Target lattice parameter c of ZrTiO4 (Pmma): search over share of Ti replaced by Sn

The share of Ti replaced by Sn at which the lattice parameter c of ZrTiO4 (Pmma) comes to 13.53 Å, within 0.01 Å, is sought. Calculations were performed with HSE06 in the unnamed plane-wave code. No settings other than 0, 25, 50, 75 and 100 % were considered in the calculations.

The search is started at 50 %, where 13.45 Å is obtained. The value is too low. Since one run does not show which way to go, a second run is made at 25 %. It gives 13.40 Å. A linear estimate through the last two results gives about 90 %. The closest available setting, 100 %, is used next and yields 13.60 Å. A straight line through the last two runs reaches the target at about 74 %. The nearest available setting is 75 %, which gives 13.53 Å. The deviation from the target is within the tolerance. The search was therefore closed.